Which of 14 crystals that contain tantalum has a density of states near the Fermi level of 0.65 states/eV per atom, within 0.02 states/eV per atom? The density of states near the Fermi level is calculated for one candidate at a time, with SCAN in VASP 6.6.1. All structures had been relaxed with PBEsol first. That is a different method from the one used here. Known values of the mean atomic mass for all candidates:

| candidate | mean atomic mass (u) |
|---|---|
| TaNbCo4 (F-43m) | 84.9 |
| TaAlNiRu (P4mm) | 91.9 |
| TaSi2C3 (P3m1) | 45.5 |
| ScTaGa2 (Pmmm) | 91.3 |
| TaSi4C5 (P3m1) | 35.3 |
| HfTiTaSi6 (P2) | 64.0 |
| BaTaO3 (cubic perovskite) | 73.3 |
| ZrTaSi4 (Amm2) | 64.1 |
| Ti3TaSi4 (Pmmm) | 54.6 |
| HfTa2Si6 (C222) | 78.8 |
| Ti2TaC2N (I4mm) | 52.5 |
| TaCo2Mo (Cmmm) | 98.7 |
| TaNbW2 (P2/m) | 160.4 |
| Zr2TaNbSi4 (Pmmm) | 71.1 |

Among crystals that contain tantalum, earlier results link mean atomic mass and density of states near the Fermi level. A higher mean atomic mass mostly means a higher density of states near the Fermi level. We pick candidates on that basis. BaTaO3 is calculated first. Its density of states near the Fermi level is 0.23 states/eV per atom. The value is too low. A higher mean atomic mass should help, so we try TaNbW2 (160.4 u). It gives 0.64 states/eV per atom. This crystal fits. The search stops here.